Runs with PBE in Quantum ESPRESSO determine at which strain along [100] under uniaxial stress the Fermi velocity of TiCoCu2 (Pmmm) equals 2.96 ×10⁵ m/s, within 0.01 ×10⁵ m/s. The available runs cover -0.75, 0, +0.75 and +1.5 % and no other settings.

The first run, at 0 %, gives 3.09 ×10⁵ m/s. This is too high, and one run does not show which way to move, so the second run goes to −0.75 %. It gives 3.14 ×10⁵ m/s.

A straight line through the two latest results meets the target near +1.95 %, so the next run uses +1.5 % and returns 2.95 ×10⁵ m/s. The result matches the target of 2.96 ×10⁵ m/s within the tolerance, and the search stops after three runs.